Candidates: 10 crystals that contain cobalt. Wanted: a Debye temperature of 393 K, tolerance 10 K. The Debye temperature is computed candidate by candidate with SevenNet-l3i5 in SevenNet.

Already available for all candidates: the mean atomic mass.

| candidate | mean atomic mass (u) |
|---|---|
| NbMnGaCo (F-43m) | 69.12 |
| CoRh (WC type) | 80.92 |
| CoNiRuSi6 (P3m1) | 43.02 |
| MnFeCo2Ni2Pd2 (Pmmm) | 69.86 |
| TiTa2Co9 (P-3m1) | 78.35 |
| Co5Cu (C2/m) | 59.70 |
| MnCo3 (P4/mmm) | 57.93 |
| Co2O3 (R-3c) | 33.17 |
| TiCo6W (P-6m2) | 73.16 |
| MnCoB2 (Amm2) | 33.87 |

For crystals that contain cobalt, earlier results link mean atomic mass and Debye temperature. A higher mean atomic mass mostly means a lower Debye temperature. The next candidate is chosen on that basis.

Starting candidate: MnCo3, with 530 K.

Too high. So the next pick has a higher mean atomic mass. TiTa2Co9, with 78.35 u, gives 375 K.

Linear estimate from the last two results: mean atomic mass of about 75.98 u. Nearest remaining candidate: TiCo6W, 73.16 u. Result: 394 K.

The target was 393 K. This crystal meets it. No further candidates are needed.